Which of 11 crystals of four elements has a mean nearest-neighbour distance of 2.0884 Å, within 0.0200 Å? Runs with PET-OMat-S in UPET test one candidate at a time. For every candidate, the mean atomic mass is known in advance. It is listed below.

| candidate | structure | mean atomic mass (u) |
|---|---|---|
| Ba2LaNbO6 | C2/m | 60.25 |
| Co2Ni2SiGe3 | P1 | 60.15 |
| MnZnSn2O6 | R3 | 45.37 |
| AlAgPtRh | Pmmm | 108.21 |
| Mn2ZnCd3O6 | Cm | 50.71 |
| Cr4CdCoO8 | F-43m | 36.24 |
| Al2GaInNi4 | Pmmm | 59.16 |
| YAlAsP | Pmm2 | 55.45 |
| Hf2TaWN2 | P4mm | 124.96 |
| BaZrAl2O6 | P2_1/c | 37.85 |
| Si3Ge6SnPb2 | P31m | 87.76 |

Earlier data on crystals of four elements: mean atomic mass and mean nearest-neighbour distance mostly rise together. So a higher mean atomic mass points to a larger mean nearest-neighbour distance. This guides the selection.

1. The search starts with Ba2LaNbO6. Result: 2.2113 Å.
2. The last result is too high, so the search moves to a lower mean atomic mass. MnZnSn2O6 (45.37 u) gives 2.0735 Å.

It meets the target of 2.0884 Å within the tolerance. The search stops after two runs.